Here there are 8 crystals of space group P4/mmm that contain fluorine, and the goal is the one whose band gap comes to 6.42 eV, within 0.30 eV. Each candidate is calculated separately with PBEsol, using Quantum ESPRESSO 7.5.

Each candidate's formation energy is already known from earlier calculations, and the table below lists them:

| candidate | formation energy (eV/atom) |
|---|---|
| GaH2F | −0.7071 |
| YBi2O4F | −2.2105 |
| Li2ClF | −2.2530 |
| NbTeF2 | −1.7891 |
| InH2F | −0.6260 |
| CsRbClF | −2.2426 |
| BaSrLi2F6 | −3.5093 |
| AlH2F | −1.1710 |

For crystals of space group P4/mmm that contain fluorine, earlier results show that the formation energy and the band gap mostly move in opposite directions, with a higher formation energy going along with a smaller band gap, and that guides the search. The first calculation is for InH2F, and the result is 0.00 eV. The value is too low. The next choice is therefore CsRbClF, which has a lower formation energy of −2.2426 eV/atom, and its result is 4.50 eV. Since that is too low, BaSrLi2F6, with a lower formation energy of −3.5093 eV/atom, is next. Result: 6.67 eV. With that result, close to 6.42 eV, this crystal is the one the search was looking for.